# Searching crystals of three elements for a target minimum optical phonon frequency

Goal: among 10 crystals of three elements, one with a minimum optical phonon frequency of 60.04 cm⁻¹, within 5.00 cm⁻¹. The minimum optical phonon frequency is calculated per candidate with LDA in SIESTA 5.4.2. For each candidate the bulk modulus is already known from previous calculations, as shown below.

```
candidate                  bulk modulus (GPa)
HfPtGe (half-Heusler)                   184.4
BaNbO3 (cubic perovskite)               203.0
ReTeS (R3m)                              64.5
KNaSe (P4/nmm)                           24.2
NaBiO3 (R3c)                            102.7
Be2PI (P3m1)                             48.0
Cd3Te2Se (Imm2)                          49.8
CsCd4P3 (R-3m)                           56.9
WMo3S8 (Imm2)                            69.1
CdSn5O6 (Cm)                             55.3
```

Among crystals of three elements, a higher bulk modulus has mostly gone with a higher minimum optical phonon frequency in earlier results. The search uses this to choose candidates. The search begins with Cd3Te2Se, which gives 34.46 cm⁻¹. Since the value is below the target, the next choice is ReTeS, whose bulk modulus is higher at 64.5 GPa. The result is 105.98 cm⁻¹. A straight line through the last two results puts the target at a bulk modulus of about 55.1 GPa. Of those left, CdSn5O6 comes nearest (55.3 GPa), and it gives 58.14 cm⁻¹. This is the crystal the search was looking for.